A crystal with a substitution energy of -0.281 eV, within 0.070 eV, was sought among 9 hafnium-doped crystals that contain phosphorus. The substitution energy was calculated for one candidate after another with PET-OMat-S in UPET 0.3.1. The table below gives the change in volume per atom for each candidate, as obtained in earlier calculations.

```
candidate  crystal structure                      defect  change in volume (%)
Ga5In2P7                Imm2  Hf-doped, cell of 28 atoms                   0.0
Ca2Cu6P5              I4/mmm  Hf-doped, cell of 26 atoms                  -1.1
NbP                   I4_1md  Hf-doped, cell of 36 atoms                   0.7
YCuAsP                P4/nmm  Hf-doped, cell of 32 atoms                  -1.6
BaNaP6                    Cm  Hf-doped, cell of 32 atoms                   0.0
YZnCuP2                 P3m1  Hf-doped, cell of 30 atoms                  -1.5
NbCrW2P2                P4mm  Hf-doped, cell of 24 atoms                   1.0
TaNb2P3                P-6m2  Hf-doped, cell of 24 atoms                   0.9
CoWP                    Pnma  Hf-doped, cell of 24 atoms                   1.1
```

Among hafnium-doped crystals that contain phosphorus, earlier results indicate that the substitution energy is mostly lower where the change in volume per atom is larger. This served as a guide in the search. First, Hf-doped YCuAsP was calculated, with a result of 1.065 eV. The result exceeded the target, and Hf-doped Ga5In2P7, whose change in volume per atom was 0.0 %, was chosen for its larger change in volume per atom. It gave -0.344 eV. The tolerance is met, so this is the crystal that was being looked for.